For SrCu2Sb2 (P4/nmm), where does the density of states near the Fermi level hit 0.407 states/eV per atom, to within 0.004 states/eV per atom, as we vary the thickness of a film with (100) faces? We find out with PBE in GPAW. Now, runs can be done at 4.6, 6.9, 9.2 and 11.5 Å, but not at any other setting.

Our opening run at 4.6 Å yields 0.446 states/eV per atom.

The first run lay at the limit of the available settings, and its value is too high. Of the settings left, 9.2 Å is taken next. The result is 0.408 states/eV per atom. This lands close enough to 0.407 states/eV per atom, so we are done after two runs.